Volume per atom of Al2Ga3InAs4P2 (P1) as a function of strain along [100] under uniaxial stress

A target volume per atom of 22.438 Å³, with a tolerance of 0.020 Å³, is set for Al2Ga3InAs4P2 (P1). The required strain along [100] under uniaxial stress is located by calculations with PBEsol in the unnamed code. Runs are restricted to -2, -1, 0, +1 and +2 %.

A first run is made at 0 % and gives 22.668 Å³. The value obtained so far is too high. Since stretching a crystal usually gives it more volume, -2 % was run next, and 22.444 Å³ was obtained. This lies within the tolerance of the target, and the search is stopped here.